## A crystal with a set minimum direct gap, sought among crystals of space group Cmcm

The task is to find, among 12 crystals of space group Cmcm, a crystal whose minimum direct gap is 1.6 eV, with a tolerance of 0.2 eV. Each candidate is calculated in turn using r2SCAN in the unnamed code.

Earlier calculations give the mean nearest-neighbour distance for every candidate, as set out in the following table.

<table>
<tr><th>candidate</th><th>mean nearest-neighbour distance (Å)</th></tr>
<tr><td>SrPtS2O</td><td>2.39</td></tr>
<tr><td>LiH2ClO</td><td>1.43</td></tr>
<tr><td>ZrAl2O5</td><td>1.88</td></tr>
<tr><td>KAuS</td><td>2.62</td></tr>
<tr><td>Zr3N2O3</td><td>2.11</td></tr>
<tr><td>Na2MoO4</td><td>1.92</td></tr>
<tr><td>SnPbO3</td><td>2.16</td></tr>
<tr><td>ThKCuS3</td><td>2.57</td></tr>
<tr><td>InI</td><td>3.22</td></tr>
<tr><td>MgSeO4</td><td>1.70</td></tr>
<tr><td>Al2SiO5</td><td>1.77</td></tr>
<tr><td>Ba2SrO3</td><td>2.63</td></tr>
</table>

Since earlier results for crystals of space group Cmcm show the minimum direct gap mostly to be smaller when the mean nearest-neighbour distance is larger, the candidates are chosen with this in mind.

The search begins with ThKCuS3, for which the calculation gives 2.3 eV. The result is above the target. We therefore move to a larger mean nearest-neighbour distance and take Ba2SrO3 (2.63 Å), which gives 3.1 eV. Here the rule of thumb fails, as Ba2SrO3 is further from the target. Since mean nearest-neighbour distance is not all that counts, we proceed with the search. As the result lies above the target, the next choice is InI, with a larger mean nearest-neighbour distance of 3.22 Å. It gives 1.6 eV. Since this agrees with 1.6 eV, the crystal sought has been found, after three runs.